Goal: find which of 8 sheets that contain tantalum has an ionisation energy of 5.3 eV, within 0.1 eV. The ionisation energy is calculated for one candidate at a time with PBEsol in VASP 6.6.1.

Each candidate and its mean nearest-neighbour distance, computed earlier:

| candidate | mean nearest-neighbour distance (Å) |
|---|---|
| TaNbSe2S2I4 | 2.533 |
| TaReS4 | 2.393 |
| TaReSe4 | 2.517 |
| TaIrTe4 | 2.686 |
| TaHgSeS2 | 2.334 |
| Ta2MoS6 | 2.424 |
| TaReSe2S2 | 2.432 |
| TaSeSI2 | 2.535 |

Earlier results for sheets that contain tantalum show that those with a larger mean nearest-neighbour distance mostly have a lower ionisation energy. This guides the choice.

1. Starting with TaHgSeS2: 6.1 eV.
2. Since the value is too high, TaReSe4 is tried next for its larger mean nearest-neighbour distance of 2.517 Å. It gives 5.3 eV.

Close enough to 5.3 eV, so this crystal is the one looked for.